**Using the pressure to reach a target density for BaGe3SnO9 (P-6c2)**

Suppose we need the density of BaGe3SnO9 (P-6c2) to be 4.985 g/cm³, to within 0.030 g/cm³. At which pressure does that happen? Calculations with PET-MAD-S 1.6 in UPET 0.3.1 can tell us. In this tutorial, the only settings we can run are 0, 4, 8 and 16 GPa.

Starting at 0 GPa, the result is 4.795 g/cm³. So far the value is too low. Since pressure raises the density, the next setting should lie on the side this points to, so we try 8 GPa. It gives 5.132 g/cm³. Next, we draw a straight line through the last two points. It meets the target near 4.5 GPa, so we run at 4 GPa, the closest setting, and get 4.973 g/cm³. That is within the tolerance of the target, so the search is finished.

All of the runs discussed so far are collected in the following table, from first to last.

```
pressure (GPa)  density (g/cm³)
0                         4.795
8                         5.132
4                         4.973
```